Here we search for the strain along [0001] under uniaxial stress that gives MgZnSe2 (R-3m) a volume per atom of 19.719 Å³, to within 0.020 Å³. The calculations are done with MACE-MPA-0, using MACE 0.3.16. It helps to know from the start that runs are possible only at -3.6, -2.4, -1.2 and 0 % and at no setting in between.

As a starting point we choose −1.2 %, and the calculation gives 19.929 Å³. Let us use what we know from physics. The current value is too high, and stretching a crystal usually gives it more volume. That points us toward −2.4 %, and the calculation gives 19.815 Å³. If we draw a straight line through the last two results, it meets the target at roughly −3.4 %. We take the closest available setting, −3.6 %, and get 19.706 Å³. We have reached 19.719 Å³ within the tolerance, and the search ends here.